## Finding the pressure for a target mean nearest-neighbour distance in ZnPbSe2 (R3m)

For ZnPbSe2 (R3m), the pressure is varied until the mean nearest-neighbour distance reaches 2.516 Å, within 0.003 Å. Each value comes from PBEsol in GPAW. Settings available for runs: 0, 1.5, 3 and 4.5 GPa. Intermediate values are not covered.

We start at 0 GPa and obtain 2.560 Å. The current result is too high, and pressure usually brings the atoms closer together. The search therefore moves to 1.5 GPa and obtains 2.535 Å.

From a linear estimate the target lies at about 2.6 GPa. Running at the nearest setting, 3 GPa, yields 2.514 Å. With this result inside the tolerance, the search is complete.

The following table gives every run from this page in the order it was made.

```
pressure (GPa),mean nearest-neighbour distance (Å)
0,2.560
1.5,2.535
3,2.514
```